# Screening crystals that contain oxygen by band gap

We have been working through 12 crystals that contain oxygen to find one with a band gap of 1.8 eV, within 0.1 eV, by calculating the band gap of each candidate in turn with r2SCAN+D3(BJ) in GPAW. All calculations start from structures that had previously been relaxed with PBE.

For each candidate we already had the mean atomic mass, as shown in the following table.

```
candidate     structure  mean atomic mass (u)
GeO2             rutile                    35
ZnO           rock salt                    41
MgZnO2           Pmc2_1                    30
NaInO      half-Heusler                    51
MgZnO2           P4/mmm                    30
AlIn3O6              Cm                    47
SiGeN2O            P2_1                    29
GaCuO2         P6_3/mmc                    41
GeO2                R32                    35
RbKBi2O4             C2                    76
AlGa2InO6            R3                    38
MgZnAl4O8         F-43m                    23
```

Among crystals that contain oxygen, a higher mean atomic mass has generally gone together with a smaller band gap in earlier results, so the search was steered accordingly.

The first candidate was GaCuO2, whose band gap came out as 1.0 eV.

The result was too low. We therefore chose a candidate with a lower mean atomic mass, GeO2 (rutile) with 35 u, and obtained 1.8 eV.

With this result the sought crystal had been found, and no further candidates were examined.